Finding the biaxial strain in the (0001) plane that gives ZnGeN2 (R3m) a chosen volume per atom

Let's find the biaxial strain in the (0001) plane at which the volume per atom of ZnGeN2 (R3m) hits 11.38 Å³, within 0.03 Å³. We use UPET with PET-MAD-S 1.6 for each run. The list of possible settings is short: -1.6, -0.8, 0, +0.8 and +1.6 %. Nothing outside that list can be run.

Starting at 0 %, we get 11.52 Å³. The result is too high. It helps to recall that stretching a crystal usually gives it more volume. Following that, we try −0.8 %, which gives 11.38 Å³. This result is close enough to the target of 11.38 Å³, which ends the search.